At which pressure does the lattice parameter c of GaBSbP (P3m1) reach 6.23 Å, within 0.01 Å? Calculations with r2SCAN in VASP answer this. Values are available at 0, 1.5, 3 and 6 GPa. Other settings have no entries.

We start at 0 GPa. This gives 6.29 Å. The current value is too high. The next setting is 3 GPa, because pressure usually shortens the lattice parameters. The result is 6.23 Å. The result is within the tolerance, so no further run is needed.